# Search over share of Se replaced by S for the target mean nearest-neighbour distance of Bi2Te2Se (single layer)

At which share of Se replaced by S does the mean nearest-neighbour distance of Bi2Te2Se (single layer) reach 3.033 Å, within 0.002 Å? We answer this with PBEsol calculations in GPAW 26.7.0. Our setup supports runs at 0, 33.3, 66.7 and 100 % only.

The search begins at 66.7 %, with a result of 3.005 Å. Too low, and with only one run the right direction is unclear, so we probe 100 %, which returns 2.993 Å.

Reversing the direction, we try 0 % and get 3.033 Å. With the result inside the tolerance around the target of 3.033 Å, the search finishes after three runs.